Matching a desired density within a set of crystals of space group P-3m1 that contain sulfur

Among 10 crystals of space group P-3m1 that contain sulfur, I looked for one with a density of 3.461 g/cm³ within 0.200 g/cm³, calculating the density with rev-vdW-DF2 in VASP for one candidate at a time. The mean atomic mass of each candidate is already known and is listed in the table below.

```
candidate    mean atomic mass (u)
TiWTe3S                       108
BiS                           121
TiSeS                          53
SbS                            77
Ga2NiS4                        47
PtSeS                         102
AsS                            53
ZrSn2S6                        58
W2SeS3                         90
Mg2Al2Te2S3                    50
```

For crystals of space group P-3m1 that contain sulfur, previous results indicate that the density is mostly higher when the mean atomic mass is higher. This guided my selection.

I started the search with ZrSn2S6, whose density came out as 4.219 g/cm³. With the result too high, I selected Mg2Al2Te2S3, which has a lower mean atomic mass of 50 u. It yielded 3.482 g/cm³. This agrees with 3.461 g/cm³ within the tolerance, so no further candidates needed to be examined.